### A target density of states near the Fermi level among films that contain lithium

This search looks for a density of states near the Fermi level of 0.224 states/eV per atom, within 0.050 states/eV per atom, among 10 films that contain lithium. Each candidate is calculated in turn with LDA in VASP.

Earlier calculations give the mean nearest-neighbour distance of each candidate, as listed below.

```
candidate         crystal structure                     film  mean nearest-neighbour distance (Å)
Li3AlFeCoO6(010)                  –   8 Å, Fe at the surface                                 1.89
Li3Y2(11-20)                      –    8 Å, Y at the surface                                 3.01
LiCu2Sn(10-10)             P6_3/mmc                    3.6 Å                                 2.43
Li3AlCoNiO6(010)                  –   8 Å, Ni at the surface                                 1.88
Li3Ag2(11-20)                     –   8 Å, Ag at the surface                                 2.55
Li2CuO2(010)                   Immm                    5.4 Å                                 1.87
LiLuMg6(111)                      –  10 Å, Li at the surface                                 3.05
LiInO(110)                   P4/mmm                    6.2 Å                                 2.08
Li3Sc2(11-20)                     –   8 Å, Sc at the surface                                 2.96
LiMg2Sn(010)                     Cm                    4.9 Å                                 2.94
```

The choice of candidates follows a trend in earlier results for films that contain lithium. There, a larger mean nearest-neighbour distance mostly comes with a higher density of states near the Fermi level.

Li3Y2(11-20) is calculated first. The result is 1.519 states/eV per atom. Since the value is above the target, we try LiInO(110), with a smaller mean nearest-neighbour distance of 2.08 Å. This gives 0.183 states/eV per atom. With this result inside the tolerance, the search identifies this crystal and stops.